Task: find which of 11 crystals that contain indium has a maximum zone-centre phonon frequency without LO shift of 372 cm⁻¹ within 20 cm⁻¹, calculating the maximum zone-centre phonon frequency without LO shift with PBE in VASP 6.6.1 for one candidate at a time.

Known volumes per atom of the candidates, from earlier calculations:

```json
[
  {"candidate": "Al5InN6 (R32)", "volume per atom (Å³)": 10.875},
  {"candidate": "Ga2In3P5 (I-4m2)", "volume per atom (Å³)": 24.119},
  {"candidate": "InCuSeS (Cc)", "volume per atom (Å³)": 23.583},
  {"candidate": "InAgS2 (I-42d)", "volume per atom (Å³)": 25.228},
  {"candidate": "In5Sb2As2P (R3m)", "volume per atom (Å³)": 31.655},
  {"candidate": "ScInN2 (Pmmn)", "volume per atom (Å³)": 12.295},
  {"candidate": "Al2In3BN6 (P31m)", "volume per atom (Å³)": 12.304},
  {"candidate": "ScGa2InSe6 (P-3m1)", "volume per atom (Å³)": 25.686},
  {"candidate": "GaIn2Sb2As (Imm2)", "volume per atom (Å³)": 31.913},
  {"candidate": "Al2GaInN4 (P-42m)", "volume per atom (Å³)": 12.140},
  {"candidate": "K2NaInAs2 (Ibam)", "volume per atom (Å³)": 30.326}
]
```

In earlier results for crystals that contain indium, volumes per atom and maximum zone-centre phonon frequencies without LO shift mostly move in opposite directions, a larger volume per atom going with a lower maximum zone-centre phonon frequency without LO shift. This guides the choice.

1. Al2In3BN6 comes first and yields 893 cm⁻¹.
2. Too high. Next is K2NaInAs2, whose volume per atom is larger (30.326 Å³). Result: 196 cm⁻¹.
3. A straight line through the last two results puts the target at a volume per atom of about 25.775 Å³. Nearest among those left is ScGa2InSe6 (25.686 Å³), which gives 235 cm⁻¹.
4. The result is too low. InCuSeS, with the smaller volume per atom of 23.583 Å³, follows and gives 284 cm⁻¹.

The search closes without a find. Between 12.304 Å³ and 23.583 Å³, where the results and the guiding rule put the volume per atom of the wanted crystal, there is no untried candidate. Of all results, the one for InCuSeS came closest, at 284 cm⁻¹.